## Crystals that contain zinc screened for a given band gap

We searched 12 crystals that contain zinc for one with a band gap of 2.888 eV, within 0.100 eV, calculating the band gap of each candidate in turn with optB88-vdW in SIESTA.

The mean atomic mass of each candidate was already known and is listed below.

\begin{tabular}{lr}
\hline
candidate & mean atomic mass (u) \\
\hline
LaZn5 (P6/mmm) & 77.6 \\
Zn2CdSe2S (I-4m2) & 72.2 \\
ZnGeN2 (R-3m) & 41.5 \\
Mg3ZnS4 (P-43m) & 33.3 \\
Zn4Se3S (Pm-3m) & 66.3 \\
LiYZn4Ge4 (P4mm) & 64.8 \\
ZnTe (R3m) & 96.5 \\
Mg3ZnO4 (P4/mmm) & 25.3 \\
ZnSiN2 (Pna2\_1) & 30.4 \\
Mg5ZnO6 (P31m) & 23.6 \\
ZnCO3 (R-3c) & 25.1 \\
ZnAg (CsCl type) & 86.6 \\
\hline
\end{tabular}

Among crystals that contain zinc, earlier results indicated that the band gap was mostly smaller where the mean atomic mass was higher. The search was guided by this.

The calculation for the first candidate, ZnSiN2, gave 3.580 eV. With the result too high, we chose ZnGeN2, whose mean atomic mass of 41.5 u was higher. Its calculation gave 0.495 eV. A straight line through the last two results put the target at a mean atomic mass of about 32.9 u. Of the candidates left, Mg3ZnS4 came nearest, at 33.3 u, and it gave 2.945 eV. With this result close enough to 2.888 eV, the search among the crystals was complete.